The target was a lattice parameter a of 7.574 Å, within 0.040 Å, and the candidates were 12 crystals of space group Fm-3m that contain oxygen. I calculated them one at a time with PBEsol in GPAW 26.7.0.

For every candidate the mean atomic mass was already available, as listed below.

| candidate | mean atomic mass (u) |
|---|---|
| Sr2CuTeO6 | 46.24 |
| Sr2VInO6 | 43.70 |
| Sr3WO6 | 54.27 |
| HfTiSn2O6 | 55.98 |
| CaTi2SnO6 | 35.05 |
| Mg2NbAlO6 | 26.45 |
| Ba3WO6 | 69.18 |
| Ba2CaWO6 | 59.46 |
| WMoO6 | 46.97 |
| Mg2ZrTiO6 | 28.37 |
| TaFePb2O6 | 74.72 |
| Ca3WO6 | 40.01 |

I relied on a trend seen in earlier results for crystals of space group Fm-3m that contain oxygen: a higher mean atomic mass mostly came with a larger lattice parameter a.

The first candidate was TaFePb2O6, and its lattice parameter a came out as 7.986 Å. Since the value was too high, I went for HfTiSn2O6, with a lower mean atomic mass of 55.98 u. It came out at 8.010 Å. The step to HfTiSn2O6 led away from the target, against expectation, so the mean atomic mass did not tell the whole story. The search continued. Since the value was too high, I went for Ca3WO6, with a lower mean atomic mass of 40.01 u. It came out at 8.160 Å. The step to Ca3WO6 led away from the target, against expectation, so the mean atomic mass did not tell the whole story. The search continued. Since the value was too high, I went for Mg2NbAlO6, with a lower mean atomic mass of 26.45 u. It came out at 7.565 Å. Since that was close enough to 7.574 Å, this crystal was the one sought.